This workflow looks for the biaxial strain in the (100) plane that brings the mean nearest-neighbour distance of Fe2Co3Pt (Cmmm) to 2.427 Å, with a tolerance of 0.003 Å. The calculations use PBEsol in VASP. The set of settings for which runs can be carried out is fixed to -1.6, -0.8, 0, +0.8 and +1.6 %.

At 0 %, the first calculation gives 2.409 Å. A result that is too low can be corrected with a known relation, namely that stretching a crystal usually moves its atoms apart. Following it, the search continues at +1.6 %, which gives 2.442 Å.

A straight line through the last two runs reaches the target at about +0.87 %. The nearest available setting is +0.8 %, which gives 2.425 Å. The search is complete after three runs, because this value is within the tolerance.

For reference, the following table gives each run in sequence, as it was performed.

\begin{tabular}{lr}
\hline
strain (\%) & mean nearest-neighbour distance (Å) \\
\hline
0 & 2.409 \\
1.6 & 2.442 \\
0.8 & 2.425 \\
\hline
\end{tabular}